The question was at which strain along [110] under uniaxial stress the volume per atom of Ge3Sn (P-4m2) would come to 27.23 Å³, with a tolerance of 0.02 Å³. Calculations with PET-OMat-S in UPET were used to answer it. The available settings were -1, 0, +1 and +2 %, and no runs were made at other values.

A first run was made at 0 %. It gave 27.01 Å³.

So far the value had been too low. It is established that stretching a crystal usually gives it more volume, so +2 % was chosen for the next run, and it gave 27.23 Å³. This met the requirement, and no further runs were made.